We want to find, among 8 crystals of space group P6_3/mmc, one with a band gap of 2.307 eV, give or take 0.200 eV. I calculate the band gap with rSCAN in Quantum ESPRESSO for one candidate after the other. The structures used here come from an earlier relaxation with PBEsol, not with the method used for these values. The table below gives the known mean atomic mass of each candidate.

| candidate | mean atomic mass (u) |
|---|---|
| LiS | 20 |
| WMoN2 | 77 |
| SiO2 | 20 |
| MoB2 | 39 |
| YAlO3 | 33 |
| LiH | 4 |
| KS | 36 |
| NaS | 28 |

For crystals of space group P6_3/mmc, earlier results suggest that the mean atomic mass and the band gap mostly move in opposite directions: a higher mean atomic mass tends to mean a smaller band gap. I chose the candidates with this in mind. I started with MoB2, which gave 0.000 eV. Too low, so the search moved to a lower mean atomic mass. The next candidate, LiS with 20 u, gave 1.303 eV. From the two latest results, a straight line suggests a mean atomic mass of roughly 5 u. Among the remaining candidates, LiH is closest with 4 u. Its result was 2.253 eV. That matches the target of 2.307 eV within the tolerance, so this is the crystal I was looking for. It took three runs to find it.